**How to pick, from crystals of space group C2, a crystal with a given band gap**

This search asks which of 13 crystals of space group C2 reaches a band gap of 2.7 eV, with a tolerance of 0.2 eV. The calculations use PBE+D3(BJ) in Quantum ESPRESSO 7.5 and treat the candidates one by one. Before these calculations, the crystal structures had already been relaxed with a different method, PBE.

Before calculating anything, we collect the known mean atomic mass of every candidate in a table.

| candidate | mean atomic mass (u) |
|---|---|
| In3Cu7 | 79 |
| Si2CO6 | 18 |
| Al6Sb2AsP3 | 48 |
| In3Ag7 | 110 |
| Si2SnO6 | 30 |
| In3Au7 | 172 |
| Si3Ge3N8 | 30 |
| SiO2 | 20 |
| Ge3Sn3N8 | 49 |
| Au6TeSCl2 | 141 |
| Ge2SnO6 | 40 |
| RbTlBi2O4 | 96 |
| Ag6TeSCl2 | 88 |

We can let earlier results guide the search. Among crystals of space group C2, those with a higher mean atomic mass have mostly shown a smaller band gap.

The first candidate is SiO2, and the calculation gives a band gap of 5.7 eV. To bring the value down toward the target, we pick a crystal with a higher mean atomic mass, namely Ag6TeSCl2 with 88 u. It yields 0.5 eV. A linear estimate from the last two results gives a mean atomic mass of about 59 u. The closest remaining candidate is Ge3Sn3N8, at 49 u. The result is 0.4 eV. For Ge3Sn3N8 the rule of thumb fails, since the value moved away from the target. We keep in mind that the mean atomic mass is not all that counts and continue. To bring the value up toward the target, we pick a crystal with a lower mean atomic mass, namely Si2SnO6 with 30 u. It yields 3.3 eV. Since the result is too high, the next candidate should have a higher mean atomic mass. Ge2SnO6, at 40 u, gives 2.5 eV. Since this result falls within the tolerance, we have found the crystal that matches 2.7 eV, after five runs.